Among 15 crystals that contain phosphorus, we look for a transverse speed of sound of 4.205 km/s, within 0.080 km/s. One candidate at a time, PBEsol calculations in VASP give the transverse speed of sound. For each candidate, we already know the volume per atom from previous calculations. The table collects these values.

| candidate | volume per atom (Å³) |
|---|---|
| Ga4InP5 (I-4) | 21.0 |
| AgPN2 (I-42d) | 10.9 |
| Al2InSbP2 (Cm) | 24.6 |
| GaInP2 (R3m) | 22.7 |
| AlGaIn3P5 (R3m) | 23.3 |
| Ga3AsP2 (Imm2) | 20.9 |
| GaAuAsP (Pmm2) | 21.5 |
| AlTlAsP (P3m1) | 24.9 |
| Ga4SbAsP2 (Pmm2) | 22.6 |
| La4As3P (Pm-3m) | 28.1 |
| Zn2GaPN4 (I-4) | 10.6 |
| RuAsP (Pmn2_1) | 15.4 |
| Ga3InP4 (P-4m2) | 21.3 |
| Ta2WMoP4 (Pmm2) | 14.8 |
| YPS4 (I-4) | 22.1 |

The choice of candidates follows earlier results for crystals that contain phosphorus, in which those with a larger volume per atom mostly show a lower transverse speed of sound.

1. First comes La4As3P, with a result of 2.672 km/s.
2. We need a higher result, so we take RuAsP, with a smaller volume per atom of 15.4 Å³. The calculation gives 4.163 km/s.

So this crystal is the one we look for, found after two runs.